For Sn3Se2S (P-3m1), we look for the pressure at which the mean nearest-neighbour distance equals 2.878 Å within a tolerance of 0.003 Å. The answer is found by running PBEsol calculations in GPAW at several settings. Calculations in this data set can be run only at 0, 1.5, 3 and 4.5 GPa, and no intermediate settings are available.

The first run, at 1.5 GPa, gives 2.898 Å. The result up to here was too high. Given that pressure usually brings the atoms closer together, the appropriate next setting was 4.5 GPa, and it gave 2.856 Å. Drawing a straight line through the two most recent results puts the target at about 2.9 GPa. The closest setting that can be used is 3 GPa, which gives 2.876 Å. This meets the target of 2.878 Å within the tolerance, and the search stopped after three runs in total.